## Setting the strain along [001] under uniaxial stress to get the target band gap for GaP (zinc blende)

I wanted to find the strain along [001] under uniaxial stress at which GaP (zinc blende) has a band gap of 1.29 eV (tolerance 0.01 eV), so I ran Quantum ESPRESSO with PBEsol at several settings. The settings available to me are 0, +1.5, +3 and +4.5 %, and nothing in between.

I began with 0 %, which gave 1.45 eV. The value from my first run was too high, and that run had used the last setting available in that direction. That left one side only, so I tried +1.5 % and got 1.37 eV.

The last two runs, joined by a straight line, point to about +3.0 %. I went with +3 %, the closest I could do, which gave 1.29 eV. Close enough to the target, so I stopped here.